Finding the strain along [010] under uniaxial stress that gives Mo4Se5S3 (Cm) its target density

This part of the work searches over strain along [010] under uniaxial stress for Mo4Se5S3 (Cm) until its density matches 6.349 g/cm³ to within 0.004 g/cm³, using GFN1-xTB calculations in tblite. The available settings are -1, -0.5, 0, +0.5 and +1 %, and nothing in between can be run.

We started at 0 % and got 6.306 g/cm³. So far the result is too low. Since stretching a crystal usually lowers its density, we moved to -1 % next, and that gave 6.347 g/cm³. That is within the tolerance, so the search ends here after two runs.